# Searching over biaxial strain in the (0001) plane for a target mean nearest-neighbour distance in Sn3N4 (P6_3/m)

At which biaxial strain in the (0001) plane does the mean nearest-neighbour distance of Sn3N4 (P6_3/m) come to 2.0146 Å, within 0.0010 Å? I answered this with PET-OMAD-S+D3(BJ) calculations in UPET. The settings are limited to -3, -2, -1 and 0 %, so any run has to use one of them.

I started at -3 %, which gave 2.0019 Å.

At this point the result was too low. It is known that stretching a crystal usually moves its atoms apart, and that told me which side to search on. The next setting was -2 %, with a result of 2.0078 Å.

A straight line through the last two runs reaches the target at about -0.8 %. The nearest setting available is -1 %, and it gave 2.0139 Å.

Since this lies within the tolerance, no further runs were needed. The search took three runs in total.